**Finding the shear strain between [0001] and [1-100] that gives InAs (wurtzite) its target mean nearest-neighbour distance**

Goal: find the shear strain between [0001] and [1-100] at which the mean nearest-neighbour distance of InAs (wurtzite) reaches 2.6747 Å, within 0.0006 Å. We run PET-OMat-S calculations in UPET. We can run the calculations only at 0, +2.25, +4.5 and +6.75 %.

We start at +4.5 % and get 2.6708 Å.

That is too low, and one run does not show which way to go. A second run at 0 % gives 2.6797 Å.

From the last two runs a straight line gives roughly +2.5 %. We take +2.25 % as the nearest setting. Result: 2.6749 Å.

The value is close enough to 2.6747 Å, so the search closes after three runs.